To identify which of 11 crystals that contain arsenic reaches a volume per atom of 23.83 Å³ within 0.30 Å³, the volume per atom is calculated candidate by candidate with PBEsol as implemented in VASP.

The mean atomic mass is already known for each candidate and is listed in the following table.

```
candidate                  mean atomic mass (u)
Ga2AsN (P1)                                57.1
AlAsS3 (I4/mcm)                            39.6
Ga4SbAs3 (P-43m)                           78.2
Ga15InAs16 (I-43m)                         73.7
BiAs3P4 (P-43m)                            69.7
SbAs (R-3m)                                98.3
NaFeAs (P4/nmm)                            51.3
As2Se (I4_1/amd)                           76.3
Cd2Sb3As (C2)                             110.8
SiAsP3 (cubic perovskite)                  39.2
SrNi2As2 (I4/mmm)                          71.0
```

Earlier results indicate that, within crystals that contain arsenic, the volume per atom mostly rises with the mean atomic mass: those with a higher mean atomic mass have a larger volume per atom. The search was directed on this basis. A value of 21.05 Å³ is found for the first candidate, As2Se. This result is too low, so a crystal with a higher mean atomic mass is taken next: SbAs, with a mean atomic mass of 98.3 u. It gives 23.91 Å³. This crystal is therefore the one that was sought, and the search was concluded after two runs.